Picking a crystal by its formation energy: a look at crystals of space group R-3m

Here the goal is a formation energy of −0.6473 eV/atom, to within 0.0800 eV/atom, and the candidates are 11 crystals of space group R-3m. Using PET-OMAD-S+D3(BJ) in UPET 0.3.1, we calculate them one at a time.

Each candidate's mean atomic mass is known in advance, as the table shows:

| candidate | mean atomic mass (u) |
|---|---|
| ZnSnN2 | 53.0 |
| GaInN2 | 53.1 |
| Y3Sc2N5 | 42.7 |
| ZnGa2S4 | 47.6 |
| As2Se3 | 77.4 |
| ZnSiN2 | 30.4 |
| ScGaN2 | 35.7 |
| Sc6AlN7 | 28.2 |
| GaAlN2 | 31.2 |
| ScAlN2 | 25.0 |
| ZnGeN2 | 41.5 |

Earlier results for crystals of space group R-3m offer a useful guide: those with a higher mean atomic mass mostly have a higher formation energy as well.

We start with ZnSnN2, which comes out at 0.0272 eV/atom. The value lies above the target. A crystal with a lower mean atomic mass should help, so ZnGeN2 (41.5 u) is next, giving −0.0591 eV/atom. The result is above the target, so we turn to a crystal with a lower mean atomic mass, namely ZnSiN2 (30.4 u), which gives −0.6412 eV/atom. With this result, the search is over: this is the crystal we wanted, found after three runs.